The aim is to find the biaxial strain in the (0001) plane giving TaCuN2 (R-3m) a volume per atom of 12.58 Å³, accurate to 0.04 Å³. Each run is a PBEsol calculation in GPAW. We can run calculations at -2.4, -1.2, 0, +1.2 and +2.4 % and at no other settings.

The search begins with a run at 0 %, giving 12.27 Å³. So far the result is too low, and we know that stretching a crystal usually gives it more volume. That points to +2.4 % as the next setting. It gives 12.70 Å³. Drawing a straight line through the last two results puts the target at roughly +1.7 %. We therefore run at +1.2 %, the closest setting available, and get 12.48 Å³. The search ends without a match. +1.2 % and +2.4 % are adjacent settings whose results bracket 12.58 Å³, yet both fall outside the tolerance. +1.2 % comes closest, giving 12.48 Å³. Interpolating linearly between them puts the target at roughly +1.7 %.